## Target heat capacity at 300 K among crystals of two elements

Goal: a heat capacity at 300 K of 25.24 J/(K·mol of atoms), within 0.10 J/(K·mol of atoms), among 11 crystals of two elements. One candidate per run, calculated with LDA in VASP 6.6.1.

From earlier calculations, the candidates have the following values of mean nearest-neighbour distance:

```
candidate           mean nearest-neighbour distance (Å)
PbS (rock salt)                                  2.9258
IrRu (P4/mmm)                                    2.6713
SrSe (rock salt)                                 3.0674
VMo (CsCl type)                                  2.6117
InAs (zinc blende)                               2.6140
Be5Pt (F-43m)                                    2.1995
VCr (CsCl type)                                  2.4689
MgAg (CsCl type)                                 2.8054
ZnSe (zinc blende)                               2.4165
ZnS (zinc blende)                                2.2978
Pt3Pb (Cu3Au type)                               2.8622
```

In earlier results on crystals of two elements, mean nearest-neighbour distances and heat capacities at 300 K mostly rise together, a larger mean nearest-neighbour distance going with a higher heat capacity at 300 K. The search relies on this.

First, IrRu is calculated. Its heat capacity at 300 K is 24.50 J/(K·mol of atoms). Too low. A candidate with a larger mean nearest-neighbour distance is next, Pt3Pb (2.8622 Å), which gives 25.45 J/(K·mol of atoms). A straight line through the last two results puts the target at a mean nearest-neighbour distance of about 2.8200 Å. Of the remaining candidates, MgAg comes nearest (2.8054 Å) and gives 24.56 J/(K·mol of atoms). The search ended without a match. Based on the results so far and the search rule, the wanted crystal should have a mean nearest-neighbour distance between 2.8054 Å and 2.8622 Å, but no untried candidate falls in that range. The closest result was that of Pt3Pb, at 25.45 J/(K·mol of atoms).